At which biaxial strain in the (010) plane does the density of AlInSbP (Pmm2) reach 4.397 g/cm³, within 0.009 g/cm³? Calculations with r2SCAN in VASP 6.6.1 answer this. Only the values -1.5, -0.75, 0, +0.75 and +1.5 % can be sampled in the calculations.

A first run at 0 % yields 4.486 g/cm³.
The last value was too high. It is known that stretching a crystal usually lowers its density. This points to +1.5 % as the next setting. The run gave 4.394 g/cm³.
This meets the target of 4.397 g/cm³ within the tolerance. The search ends.